The task is to find the share of Ti replaced by Nb at which the lattice parameter a of TiH2 (fluorite) reaches 4.489 Å, within 0.007 Å. Calculations with PET-OMAD-S in UPET 0.3.1 answer it. Only 0, 25, 75 and 100 % can be used. Other settings are not available for runs.

The first run is at 100 %. It gives 4.517 Å. No setting lies past the one used first. That first value was too high. The search can therefore move in one direction only. It moves to 25 %, which gives 4.413 Å. A linear estimate from the last two runs points to about 80 %. The closest setting that can be used is 75 %. The result there is 4.485 Å. The target is met. The search ends here, after three runs.